Which of 10 sheets that contain tungsten has an ionisation energy of 5.5 eV, within 0.1 eV? Candidates are calculated one at a time with PBE+D3(BJ) in GPAW. Earlier calculations give the mean nearest-neighbour distance of each candidate:

```
candidate                   form  mean nearest-neighbour distance (Å)
WTeS                single layer                                 2.52
WS2        turned 180°, S over S                                 2.41
V2WMoO10                2 layers                                 1.72
WTeSe               single layer                                 2.60
W2Se3S              single layer                                 2.47
W2TeSe3                 2 layers                                 2.57
WMoSe4                  4 layers                                 2.53
W2MoSe2S4           single layer                                 2.43
WS3                     2 layers                                 2.21
WMo2S6              single layer                                 2.40
```

Earlier results for sheets that contain tungsten indicate that those with a larger mean nearest-neighbour distance mostly have a lower ionisation energy, and the search uses this.

The first candidate is W2TeSe3, with an ionisation energy of 4.4 eV. To raise the result, WS3 is tried, with a smaller mean nearest-neighbour distance of 2.21 Å. It gives 5.8 eV. Next, with a larger mean nearest-neighbour distance: WMo2S6 (2.40 Å), giving 5.9 eV. Against the rule of thumb, WMo2S6 moved the result away from the target. Mean nearest-neighbour distance alone does not decide, and the search goes on. To lower the result, WTeS is tried, with a larger mean nearest-neighbour distance of 2.52 Å. It gives 4.8 eV. Linear estimate: mean nearest-neighbour distance of about 2.44 Å. Nearest remaining candidate: W2MoSe2S4 (2.43 Å), giving 5.5 eV. This crystal is the one sought, and the search ends.